# Crystals that contain ruthenium: finding a crystal by its density of states near the Fermi level

We have 11 crystals that contain ruthenium. We want one whose density of states near the Fermi level is 0.41 states/eV per atom, give or take 0.03 states/eV per atom. Candidates are calculated one by one with PBE in CP2K. The geometries come from an earlier relaxation with PBEsol.

We start from the mean atomic mass, which is known for all candidates:

```
candidate    structure  mean atomic mass (u)
PdRuSi4           R-3m                    53
AlRuBi2O6        Fm-3m                    64
ZnRuAs2            R3m                    79
TiRu           WC type                    74
TiNbAl2Ru4        R-3m                    75
CoRu5Si2Ge        Amm2                    77
IrRu3            P-6m2                   124
NiCu2Ir2Ru3       C222                   109
Ni2CuRu2          C2/m                    77
NiIrRuSi6         Imm2                    58
TiNiRuW          F-43m                    98
```

In crystals that contain ruthenium, mean atomic mass and density of states near the Fermi level mostly move together. Those with a higher mean atomic mass tend to have a higher density of states near the Fermi level. We choose with this in mind. We begin with NiIrRuSi6. It gives 0.35 states/eV per atom. This is below the target. Next comes AlRuBi2O6, whose mean atomic mass is higher: 64 u. It gives 0.40 states/eV per atom. This is the crystal we were looking for.